### Effect of thickness of a film with (100) faces on the electron affinity of Al4N3F3 (C2)

This search finds the thickness of a film with (100) faces that brings the electron affinity of Al4N3F3 (C2) to 3.205 eV, with a tolerance of 0.020 eV. All runs were done with PBEsol in GPAW. Only the settings 4.1, 8.1, 12.2 and 16.2 Å can be used here, so any value in between has to be judged from these runs.

We start at 16.2 Å. This gives 3.134 eV. We began at the edge of the range of settings, and the value fell short. The search can only continue on the remaining side, and the next candidate is 8.1 Å, giving 3.297 eV. The target is bracketed by 8.1 Å and 16.2 Å. A run at 12.2 Å, in between, gives 3.196 eV. This falls inside the tolerance, so no further runs are needed. In total the search took three runs.